Goal: find the biaxial strain in the (111) plane at which BeSe (zinc blende) has a volume per atom of 16.437 Å³ within 0.040 Å³, using HSE06 calculations in VASP. Runs are possible only at -3, -2, -1 and 0 %.

At 0 %, the first run gives 17.008 Å³. Next is -1 %, chosen because stretching a crystal usually gives it more volume and the value so far is too high. It gives 16.734 Å³. From the last two results, a straight line suggests roughly -2.1 %. The nearest choice is -2 %, which gives 16.461 Å³. This falls within the tolerance, so the search for 16.437 Å³ ends with three runs.